Using EAM in LAMMPS, we determined the biaxial strain in the (001) plane required for the density of Fe3Co4Pd (Pm) to equal 8.97 g/cm³ within 0.01 g/cm³. Runs are available at -1.5, -0.75, 0, +0.75 and +1.5 % and at no other settings.

At 0 %, the initial run gave a value of 9.04 g/cm³. The current result was too high, and given that stretching a crystal usually lowers its density, the appropriate next setting was +1.5 %. This run returned 8.98 g/cm³. The result is within the tolerance, and no further runs were needed. In total the search took two runs.